## Selecting from crystals that contain tin a crystal with a chosen band gap

Here the search runs over 16 crystals that contain tin. The aim is a band gap of 3.54 eV, within 0.10 eV, and each candidate is calculated separately with PBE in GPAW 26.7.0 with local orbitals. Before these calculations were made, the structures were relaxed with PBEsol, a different method.

For every candidate the mean atomic mass is already known, and the table below lists it.

\begin{tabular}{lr}
\hline
candidate & mean atomic mass (u) \\
\hline
SnF2 (P2\_12\_12\_1) & 52 \\
MgSn2O5 (Cmcm) & 43 \\
Ge2SnN4 (Pm) & 46 \\
Si11Sn (Cm) & 36 \\
TaFeSnPbO6 (F-43m) & 66 \\
SiSn3C4 (P-43m) & 54 \\
TaSiSnC (P3m1) & 85 \\
Si3SnO8 (C2) & 28 \\
SnPb3TeSe2S (Pmm2) & 132 \\
SnPb3TeSe2S (Pmmm) & 132 \\
WSnO5 (Pmn2\_1) & 55 \\
Si2Ge3Sn (P3m1) & 65 \\
Si9Sn (Imm2) & 37 \\
SiGe2SnO8 (Imm2) & 35 \\
Mn3Fe3Sn2 (P-6m2) & 71 \\
CaTi2SnO6 (Pmm2) & 35 \\
\hline
\end{tabular}

In earlier results for crystals that contain tin, the crystals whose mean atomic mass is higher mostly have a band gap that is smaller. This trend guides the choice.

1. We begin with SnF2 and obtain 3.23 eV.
2. The result lies below the target. We therefore turn to a crystal with a lower mean atomic mass, namely MgSn2O5 (43 u), and obtain 1.89 eV.
3. Contrary to the rule of thumb, MgSn2O5 lies further from the target. Evidently the mean atomic mass is not the whole story, and we continue. To bring the value up, we move to a lower mean atomic mass and take Si3SnO8, at 28 u. The calculation gives 3.58 eV.

Since the result is within the tolerance, the search has found its crystal.